A crystal with a chosen transverse speed of sound among crystals of space group P-4m2

Task: among 12 crystals of space group P-4m2, find one with a transverse speed of sound of 1.19 km/s, within 0.09 km/s. Method: r2SCAN. Program: VASP. One candidate per run. The mean atomic mass is already known for each candidate:

```
candidate,mean atomic mass (u)
TlCuSe2,106.5
GaBAs2,57.6
Sc2Au2GeSn,112.5
CsKMgSe2,70.9
MgHgTe2,120.0
GaAlAs2,61.6
Ge3Sn,84.1
SiGe2Sn,73.0
AlInB2N4,27.4
SiPb3,162.4
SiGe3,61.5
GaAgTe2,108.2
```

Earlier data on crystals of space group P-4m2: mean atomic mass and transverse speed of sound mostly move in opposite directions. So a higher mean atomic mass points to a lower transverse speed of sound. This guides the selection. CsKMgSe2 is calculated first. The transverse speed of sound is 1.58 km/s. The last result is too high, so the search moves to a higher mean atomic mass. Ge3Sn (84.1 u) gives 2.78 km/s. The result of Ge3Sn contradicts the rule of thumb. It lies further from the target. The mean atomic mass is not the only factor. The search goes on. To lower the result, MgHgTe2, with a higher mean atomic mass of 120.0 u, is calculated next: 1.54 km/s. This is too high. The next choice is SiPb3, whose mean atomic mass is higher, at 162.4 u. It gives 1.22 km/s. It meets the target of 1.19 km/s within the tolerance. The search stops after four runs.